## Screening crystals that contain zinc for a target minimum direct gap

The question is which of 11 crystals that contain zinc has a minimum direct gap of 1.810 eV, within 0.070 eV. I calculate the minimum direct gap for one candidate at a time with PBE+D3 in SIESTA. The geometries had been relaxed with PBEsol before I ran these calculations. The candidates and their known mean atomic masses:

| candidate | mean atomic mass (u) |
|---|---|
| MgZn2Cd2Te5 (Imm2) | 102 |
| Zn5Te4Se (Imm2) | 92 |
| MgZnO2 (P3m1) | 30 |
| MgZn5O6 (P3m1) | 37 |
| ZnCdSi2O6 (Cm) | 33 |
| MgZn3HgS5 (R3m) | 58 |
| ZnCd3Se2S2 (R3m) | 78 |
| Mg5Zn3O8 (R3m) | 28 |
| MgZnHg2S4 (P3m1) | 77 |
| La2ZnO4 (I4/mmm) | 58 |
| K3ZnH5 (I4/mcm) | 21 |

I guide the choice by a trend seen in earlier results for crystals that contain zinc: those with a higher mean atomic mass mostly have a smaller minimum direct gap. My first calculation is for MgZn5O6. It gives 1.246 eV. Since the result falls short of the target, I choose K3ZnH5, with a lower mean atomic mass of 21 u. It yields 3.763 eV. A straight line through the last two results puts the target at a mean atomic mass of about 33 u. Among the remaining candidates, ZnCdSi2O6 comes nearest (33 u). It gives 1.415 eV. Linear estimate from the last two results: the target at a mean atomic mass near 31 u. The closest remaining candidate is MgZnO2, with 30 u, and it yields 1.766 eV. That matches the target of 1.810 eV within the tolerance, and I stop after four runs.